## Finding the biaxial strain in the (001) plane that gives Zn2Si (antifluorite) the wanted maximum zone-centre phonon frequency without LO shift

For Zn2Si (antifluorite), the maximum zone-centre phonon frequency without LO shift is to be brought to 221.48 cm⁻¹, within 1.00 cm⁻¹, by varying the biaxial strain in the (001) plane. Calculations with HSE06 in the unnamed plane-wave code supply the values. The accessible settings are limited to -2, -1, 0, +1 and +2 %.

The search begins at +1 %, which gives 224.87 cm⁻¹. A second point is needed, as the first is too high and says nothing about the trend. At 0 % the value is 230.96 cm⁻¹.

A linear estimate from the last two results puts the target near +1.6 %. The closest setting available, +2 %, gives 221.29 cm⁻¹. The search ends here, after three runs. The result is within the tolerance.